Target: an effective electron mass of 0.576 mₑ for TiSnPb2O6 (Pmm2), within 0.004 mₑ. The setting varied is biaxial strain in the (001) plane, and each run is carried out with PBEsol in VASP. Runs are possible at -1.5, -0.75, 0, +0.75 and +1.5 % and at no other setting.

A first calculation at -0.75 % returns 0.616 mₑ.

This is too high, and one run does not show which way to go, so a second run is made at +0.75 %. It gives 0.574 mₑ.

This lies within the tolerance, so the search ends.